Our target is a maximum zone-centre phonon frequency without LO shift of 569 cm⁻¹ for ZrN (rock salt), with a tolerance of 6 cm⁻¹. The setting we vary is the biaxial strain in the (001) plane, and each run uses PBEsol in the unnamed code. Calculations are available only at the following settings: -3, -2, -1 and 0 %.

The first run, at 0 %, gives 501 cm⁻¹. With the first result too low and the first setting already at the edge of the range, there is only one direction left to search. Running -1 % next gives 529 cm⁻¹. A straight line through the last two runs reaches the target at about -2.4 %. The nearest setting available is -2 %, which gives 558 cm⁻¹. That step helped but did not reach the target. A run further on, at -3 %, gives 588 cm⁻¹. The search ends without a setting inside the tolerance. The target of 569 cm⁻¹ falls between the results of -3 % and -2 %, two neighbouring settings, but neither lands close enough. The better of them is -2 %, at 558 cm⁻¹. Linear interpolation between the two results gives about -2.4 % for the target.